We want the strain along [0001] under uniaxial stress at which TaN (WC type) has a mean nearest-neighbour distance of 2.2390 Å, give or take 0.0020 Å. The runs below use PBEsol in the unnamed plane-wave code. You can't pick an arbitrary value here. Runs are possible only at 0, +1.5, +3 and +4.5 %.

At 0 % the result is 2.2159 Å.

At this point the result is too low. The physics helps here: stretching a crystal usually moves its atoms apart. So +3 % is the sensible next step, and it returns 2.2377 Å. That meets the target within the tolerance, and the search ends here.